We seek the pressure at which ReMo3Te4S4 (Pm) has a volume per atom of 20.4 Å³, to within 0.1 Å³. The volume per atom is calculated with rev-vdW-DF2 using VASP. Consider only 0, 0.5, 1 and 2 GPa, since runs at any other setting are not possible here.

We begin at 0.5 GPa and obtain 21.0 Å³. The current result is too high. It is known that pressure lowers the volume per atom. The search therefore moves to 1 GPa, which gives 20.8 Å³. A linear estimate based on the last two runs gives about 2.00 GPa. At 2 GPa, the nearest available setting, the result is 20.4 Å³. This lies within the tolerance, and the search ends.